At which strain along [0001] under uniaxial stress does the density of WSiC2 (R3m) reach 8.49 g/cm³, within 0.01 g/cm³? Calculations with PET-OMAD-S in UPET answer this. Each candidate setting must come from this list: 0, +0.75, +1.5 and +2.25 %.

A first calculation at 0 % yields 8.52 g/cm³.

The current value is too high. It is known that stretching a crystal usually lowers its density, so the search shifts to +1.5 % and finds 8.46 g/cm³.

A linear estimate from the last two results points to about +0.75 %. We run the closest setting, +0.75 %, and get 8.49 g/cm³.

That meets the target of 8.49 g/cm³ within the tolerance, so no further runs are needed.